At what biaxial strain in the (010) plane does the density of ZrTiSnPb3O9 (Cm) reach 8.40 g/cm³, within 0.01 g/cm³? Calculations with PBEsol in VASP 6.6.1 answer this. Calculations can be done for -1.5, -1, -0.5 and 0 % and for no other setting.

The first run, at 0 %, gives 8.35 g/cm³.
The result is too low, and stretching a crystal usually lowers its density. So −1 % is the next setting. It yields 8.46 g/cm³.
A straight line through the last two results points to −0.45 %. The nearest setting we can use is −0.5 %. It gives 8.41 g/cm³.
Close enough to the target of 8.40 g/cm³. The search ends after three runs.